Determination of the biaxial strain in the (001) plane that yields a prescribed in-plane stress in Cu3Ag2Se4 (P-43m)

The aim is an in-plane stress of -0.46 GPa for Cu3Ag2Se4 (P-43m), with a tolerance of 0.06 GPa. The required biaxial strain in the (001) plane is located by a series of PBEsol calculations in VASP. The settings considered here are restricted to -1.6, -0.8, +0.8 and +1.6 %.

The search is begun at -0.8 %, where -0.34 GPa is found.

It is known that more stretching needs more tensile stress. With the current value too high, the calculation was therefore repeated at -1.6 %, which yielded -0.66 GPa. The target of -0.46 GPa lies between the results for the neighbouring settings -1.6 % and -0.8 %, but neither result falls within the tolerance. The closest is -0.8 %, with -0.34 GPa. Linear interpolation between the two results places the target at about -1.10 %.